I used WC in SIESTA to find which of 12 crystals that contain magnesium reaches a formation energy of −0.8848 eV/atom. The tolerance was 0.0800 eV/atom, and each run covered one candidate.

Earlier calculations give the volume per atom of each candidate. Here they are:

| candidate | structure | volume per atom (Å³) |
|---|---|---|
| MgHgTe2 | P3m1 | 34.844 |
| Mg3HgTe2S2 | P3m1 | 28.228 |
| MgAuF3 | cubic perovskite | 12.237 |
| Mg2SiGeO6 | C2/m | 8.831 |
| SrMgF4 | P4/mmm | 13.149 |
| MgZn3O4 | Pm | 11.887 |
| MgCu2SeS2 | I-4m2 | 20.058 |
| MgZn2CdS4 | P3m1 | 21.767 |
| MgS3 | P-42_1m | 21.715 |
| MgCu2 | cubic Laves | 14.008 |
| MgHgSi2S6 | R3 | 18.690 |
| Mg8Se3S5 | P3m1 | 24.415 |

The choice was guided by earlier results for crystals that contain magnesium. In those, a larger volume per atom mostly came with a higher formation energy.

The search began with SrMgF4. That gives −3.7029 eV/atom. This falls short. MgHgTe2 has a larger volume per atom, 34.844 Å³, so I tried it next. It gives −0.4814 eV/atom. That is too high. So the next candidate has a smaller volume per atom: Mg3HgTe2S2, at 28.228 Å³. It gives −0.9140 eV/atom. This is the one. The search among the crystals stops here.